Searching over the biaxial strain in the (001) plane for a target strain normal to the plane in AlB2PN2 (I-4m2)

In this example we ask at which biaxial strain in the (001) plane the strain normal to the plane of AlB2PN2 (I-4m2) reaches -1.56 %, within 0.20 %. We answer the question with calculations using LDA in SIESTA. In the present case, a calculation can be run at -2.4, -1.2, +1.2 and +2.4 % only.

We begin at +1.2 % and obtain -0.82 %. The value so far is too high. We know that a crystal that is stretched in a plane usually gets thinner across it, so the next setting to try is +2.4 %. It gives -1.65 %. The result meets the target of -1.56 % within the tolerance, and no further runs are needed.